To find the number of layers at which the minimum direct gap of BN (R3m) comes to 4.35 eV, give or take 0.03 eV, I did a series of LDA runs in PySCF 2.15.1. Before these calculations, the structures had been relaxed with rev-vdW-DF2. Runs are possible at 1, 2, 3 and 4 layers and at no other settings.

At 1 layer the result is 4.53 eV.

Since the starting setting was already an extreme one and the result was too high, I could only move in one direction. The next run, with 2 layers, gives 4.35 eV. The target of 4.35 eV is met within the tolerance, and the search stops.